**Crystals that contain lithium: locating a target minimum direct gap**

Given 10 crystals that contain lithium, we look for one whose minimum direct gap equals 3.214 eV within 0.200 eV, calculating candidates one by one with HSE06@PBE in GPAW 26.7.0. These calculations start from structures relaxed with r2SCAN.

The candidates and their known mean atomic masses:

| candidate | mean atomic mass (u) |
|---|---|
| LiBiI4 (Imma) | 120.6 |
| LiAlO2 (I4_1/amd) | 16.5 |
| LiNbO3 (R3c) | 29.6 |
| Li4HN (I4_1/a) | 7.1 |
| LiAsSe2 (Cc) | 60.0 |
| LiCNO (R3m) | 12.2 |
| NaLiO2 (P6_3/mmc) | 15.5 |
| NaLiY2S4 (Cm) | 42.0 |
| LiSbO3 (R-3) | 35.3 |
| NaLiMg2F6 (Amm2) | 19.3 |

Among crystals that contain lithium, a higher mean atomic mass mostly goes with a smaller minimum direct gap, according to earlier results. The search uses this rule.

For LiCNO, the first candidate, the calculation gives 6.428 eV. The result exceeds the target. We therefore choose LiAsSe2, whose mean atomic mass is higher (60.0 u), and obtain 1.202 eV. Drawing a straight line through the last two points gives a target mean atomic mass of about 41.6 u. The candidate closest to this is NaLiY2S4, with 42.0 u. It yields 2.944 eV. A linear estimate based on the last two runs points to a mean atomic mass of about 39.2 u. LiSbO3, at 35.3 u, is the nearest remaining choice and gives 5.069 eV. The search stops here after four runs. The rule and the data collected up to this point place the mean atomic mass of the wanted crystal between 35.3 u and 42.0 u, and none of the remaining candidates falls in that range. Of all results, NaLiY2S4's value of 2.944 eV came closest.